Which of 10 crystals with the fcc structure has a longitudinal speed of sound of 3.56 km/s, within 0.10 km/s? The longitudinal speed of sound is calculated with PBE in GPAW, one candidate at a time. Earlier calculations give the volume per atom of each candidate:

| candidate | volume per atom (Å³) |
|---|---|
| Y | 32.375 |
| Pd | 15.326 |
| Au | 18.184 |
| Ir | 14.442 |
| Cu | 12.078 |
| Co | 10.946 |
| Ag | 17.825 |
| Pt | 15.632 |
| Hf | 22.627 |
| Rh | 14.155 |

For crystals with the fcc structure, a larger volume per atom has mostly gone with a lower longitudinal speed of sound in earlier results. The choice is guided by that. A first calculation, for Ir, returns 5.41 km/s. Since the result exceeds the target, Hf follows, with a larger volume per atom of 22.627 Å³, and yields 3.55 km/s. With a result matching 3.56 km/s, this crystal is the one looked for. It took two runs.